# Searching crystals of space group Pa-3 for a target maximum zone-centre phonon frequency without LO shift

Which of 10 crystals of space group Pa-3 reaches a maximum zone-centre phonon frequency without LO shift of 227 cm⁻¹, within 20 cm⁻¹? We answer this with PET-OMat-S in UPET 0.3.1, calculating one candidate at a time.

Each candidate already has a volume per atom from earlier calculations. The table collects these values.

| candidate | volume per atom (Å³) |
|---|---|
| AlSb | 27.466 |
| ZnO2 | 10.142 |
| PdAs2 | 18.681 |
| GeO2 | 9.031 |
| BaSb2 | 47.561 |
| NiAs2 | 16.166 |
| SnO2 | 11.548 |
| GaAs | 21.939 |
| RuTe2 | 22.399 |
| TiO2 | 9.800 |

Earlier results for crystals of space group Pa-3 show that those with a larger volume per atom mostly have a lower maximum zone-centre phonon frequency without LO shift. This guides the choice among the candidates.

ZnO2 comes first and gives a maximum zone-centre phonon frequency without LO shift of 846 cm⁻¹. Since the value is too high, we move to a larger volume per atom and calculate BaSb2 (47.561 Å³), which yields 204 cm⁻¹. To raise the value, the next candidate is RuTe2, with a smaller volume per atom of 22.399 Å³. It gives 219 cm⁻¹. With 219 cm⁻¹, RuTe2 meets the target of 227 cm⁻¹. The search takes three runs.